## Tuning the minimum direct gap of Al2SbP (R3m) through the biaxial strain in the (0001) plane

The question is at what biaxial strain in the (0001) plane the minimum direct gap of Al2SbP (R3m) equals 0.44 eV, give or take 0.01 eV. Each run is a PBE calculation in SIESTA. Calculations can be done at -2, -1, 0, +1 and +2 % and at no other setting.

We start at +1 % and get 0.32 eV. The value is below the target. To see which way the setting acts, we try 0 % and get 0.36 eV. A straight line through the last two runs reaches the target at about -2.0 %. The nearest available setting is -2 %, which gives 0.44 eV. This meets the target, and we stop.